Among 12 germanium-doped crystals, we look for a change in volume per atom of -3.0 % with a tolerance of 0.2 %. The change in volume per atom of each candidate is calculated with rigid-ion Morse in LAMMPS 22 Jul 2025, one at a time. The following table gives the distance to the site's neighbours of the candidates, taken from earlier calculations.

| candidate | crystal structure | defect | mean distance to neighbours (Å) |
|---|---|---|---|
| Ba2SnO4 | I4/mmm | Ge-doped, cell of 35 atoms | 1.938 |
| SnO2 | Pa-3 | Ge-doped, cell of 48 atoms | 1.957 |
| BaSnO3 | cubic perovskite | Ge-doped, cell of 40 atoms | 1.957 |
| ZrO2 | rutile | Ge-doped, cell of 24 atoms | 1.956 |
| CaLi2SiO4 | I-42m | Ge-doped, cell of 32 atoms | 1.699 |
| ZnSi2SnO7 | C2 | Ge-doped, cell of 33 atoms | 1.720 |
| Zn2SiO4 | I-42d | Ge-doped, cell of 28 atoms | 1.713 |
| Ni2SiO4 | spinel | Ge-doped, cell of 28 atoms | 1.725 |
| Si3SnO8 | C2 | Ge-doped, cell of 24 atoms | 1.715 |
| TiO2 | I4_1/amd | Ge-doped, cell of 54 atoms | 1.910 |
| SnSiO4 | P-42_1m | Ge-doped, cell of 24 atoms | 1.908 |
| MgSiO3 | Imm2 | Ge-doped, cell of 30 atoms | 1.881 |

Earlier results for germanium-doped crystals show that those with a larger distance to the site's neighbours mostly have a smaller change in volume per atom. This rule guides the choice of the next candidate.

The first calculation is for Ge-doped Zn2SiO4 and gives 1.6 %.

To lower the result, we choose a larger distance to the site's neighbours. The candidate Ge-doped SnSiO4 (1.908 Å) gives -2.9 %.

This matches the target of -3.0 % within the tolerance, so this crystal is the one we are looking for.